The aim is to find, among 8 crystals of four elements, a crystal whose volume per atom equals 22.2 Å³ to within 0.4 Å³. Candidates are evaluated successively by PBEsol calculations with VASP 6.6.1.

The candidates and their known mean atomic mass are listed as follows.

```
candidate           mean atomic mass (u)
GaInCu2O4 (Imm2)                   46.95
Zr2Ta2Si3Ge (Pm)                   87.65
CaMgTi2O6 (I-42m)                  25.61
CoCu2PbSe4 (I-42m)                 88.64
NaLi2CuS2 (P-6m2)                  27.42
Y2MnNiPb2 (P-4m2)                 117.64
LiCdPO4 (Pnma)                     30.62
Al2In2AsP3 (P3m1)                  56.43
```

As earlier results for crystals of four elements show, candidates whose mean atomic mass is higher usually have a volume per atom that is larger as well. The search is steered by this trend.

Calculation of the volume per atom of GaInCu2O4, the first candidate, gives 12.3 Å³.

The result being too low, the search proceeds to Y2MnNiPb2, whose mean atomic mass of 117.64 u is higher. It returns 22.3 Å³.

Accordingly, this is the crystal in question, and the search ends here.